# Screening crystals of the NiAs type by minimum optical phonon frequency

Target: a minimum optical phonon frequency of 53.24 cm⁻¹, within 3.00 cm⁻¹. Candidates: 9 crystals of the NiAs type. Each is calculated in turn with HISS in the unnamed plane-wave code.

Known values of the mean nearest-neighbour distance, from earlier calculations:

| candidate | mean nearest-neighbour distance (Å) |
|---|---|
| NbS | 2.5018 |
| NbTe | 2.7845 |
| AuSn | 2.8301 |
| TiGe | 2.6040 |
| NbN | 2.1910 |
| TiSi | 2.6385 |
| NbSe | 2.6169 |
| TiS | 2.4503 |
| TiSn | 2.7985 |

Earlier results for crystals of the NiAs type show that those with a larger mean nearest-neighbour distance mostly have a lower minimum optical phonon frequency. This guides the choice of candidate.

1. The search starts with NbN, which gives 185.87 cm⁻¹.
2. Too high. Next comes TiSi, with a larger mean nearest-neighbour distance of 2.6385 Å. Result: 178.07 cm⁻¹.
3. The result exceeds the target, so a crystal with a larger mean nearest-neighbour distance follows. AuSn, with 2.8301 Å, gives 52.41 cm⁻¹.

This crystal meets the target of 53.24 cm⁻¹, and the search ends after three runs.